This section concerns the share of Hf replaced by V needed for the bulk modulus of HfB2 (P6/mmm) to reach 281.9 GPa, within a tolerance of 3.0 GPa. I ran PET-OMAD-S calculations in UPET 0.3.1 at successive settings. Calculations can be carried out only at the following settings: 0, 33.3, 66.7 and 100 %.

I started the search at 66.7 %, which gave 245.7 GPa. With the result below the target and no direction yet known, I tried 100 % next, which gave 282.8 GPa. The result agrees with the target within the tolerance, and the search was complete after two runs.